Search among crystals of space group Cm that contain phosphorus for a given band gap

The aim was to find which of 11 crystals of space group Cm that contain phosphorus had a band gap of 1.74 eV, within 0.07 eV. The band gap was calculated with r2SCAN in GPAW 26.7.0, one candidate at a time. The crystal structures had been relaxed beforehand with PBEsol. For all candidates, the mean atomic mass had been known in advance:

| candidate | mean atomic mass (u) |
|---|---|
| Ga4Sb3P | 84.4 |
| Ga3In3As5P | 79.9 |
| Al2GaIn2P5 | 50.8 |
| In3SbAsP | 95.4 |
| Ta2As3P | 102.9 |
| Ga6SbAs2P3 | 65.2 |
| AlGaIn4P6 | 61.8 |
| Al3SbAsP | 51.4 |
| AlGa2Sb3As4P2 | 74.4 |
| Ga3SbAsP | 72.8 |
| Al3GaIn2As3P3 | 58.2 |

Among crystals of space group Cm that contain phosphorus, a higher mean atomic mass had mostly gone with a smaller band gap in earlier results, and the candidates were chosen accordingly.

First, Ga6SbAs2P3 was calculated, giving 0.74 eV. Since the value was below the target, the search moved to a lower mean atomic mass with Al3SbAsP, at 51.4 u, which gave 1.17 eV. The result fell short of the target, and Al2GaIn2P5, whose mean atomic mass was 50.8 u, was chosen for its lower mean atomic mass. It gave 1.78 eV. This crystal was the one sought, and no further candidates were examined.